**Finding the strain along the line at right angles to a shortest lattice vector under uniaxial stress that gives CoC2S2N2 (single layer) a chosen work function**

Our task is to find the strain along the line at right angles to a shortest lattice vector under uniaxial stress that brings the work function of CoC2S2N2 (single layer) to 4.970 eV, within 0.010 eV. Each trial is a calculation with PBE, run in SIESTA. Only a fixed set of settings can be run: 0, +1.5, +3 and +6 %.

The first run, at 0 %, gives 4.722 eV.

The opening run, at one extreme of the settings, fell short of the target. Because of this, only settings on one side are left. We try +1.5 % next and obtain 4.782 eV.

From the last two points, a straight line predicts the target at roughly +6.2 %. At +6 %, the nearest available setting, we get 4.970 eV.

We are now within the tolerance, and the search is complete.